Which of the crystals of two elements has the wanted band gap

We search 15 crystals of two elements for one with a band gap of 2.4 eV, within 0.2 eV. One candidate at a time is calculated with PBEsol0 in the unnamed plane-wave code. Before these calculations, the structures had been relaxed with PBE, which is a different method.

We already know the mean atomic mass of each candidate. These values are listed here.

```
candidate	structure	mean atomic mass (u)
InAs	zinc blende	95
La2O3	P-3m1	65
TiO2	P3_221	27
GeO2	P3_221	35
ZnF2	rutile	34
CsAu	CsCl type	165
AlAs	zinc blende	51
PdTe2	Pa-3	121
WO3	ReO3 type	58
BAs	zinc blende	43
SiGe	P3m1	50
MoO3	ReO3 type	36
Rh2O3	R-3c	51
RbAu	CsCl type	141
SnO2	P3_221	50
```

The choice is guided by earlier results for crystals of two elements. In these, the crystals with a higher mean atomic mass mostly have a smaller band gap.

The first calculation is for AlAs and gives 2.7 eV. To lower the result, we choose a higher mean atomic mass. The candidate WO3 (58 u) gives 2.3 eV. This result is within the tolerance, so this is the crystal being sought.